Which pressure brings the minimum direct gap of SrF2 (fluorite) to 7.079 eV? We accept results within 0.030 eV. Each run is done with VASP at the PBE+D4 level. Only the settings 0, 2, 4, 6 and 8 GPa are available for runs.

We start at 6 GPa. The result is 7.332 eV. We are above the target. With one point the direction is unclear, so the next run is at 8 GPa. It yields 7.445 eV. The last two runs suggest, by a straight line, a setting of about 1.5 GPa. The closest we can use is 2 GPa. It gives 7.076 eV. That is close enough to 7.079 eV. We stop after three runs.